### Solving for the biaxial strain in the (001) plane at which WMoO6 (Amm2) reaches a target volume per atom

We seek the biaxial strain in the (001) plane at which WMoO6 (Amm2) has a volume per atom of 14.219 Å³, within 0.020 Å³. The calculations use PBEsol in VASP 6.6.1. The search is limited to the settings -1.6, -0.8, 0, +0.8 and +1.6 %.

First run: at 0 %, the value is 13.995 Å³.

The value so far is too low. We know that stretching a crystal usually gives it more volume. The next setting is therefore +1.6 %. It gives 14.231 Å³.

14.231 Å³ is close enough to 14.219 Å³. The search ends at +1.6 %, after two runs.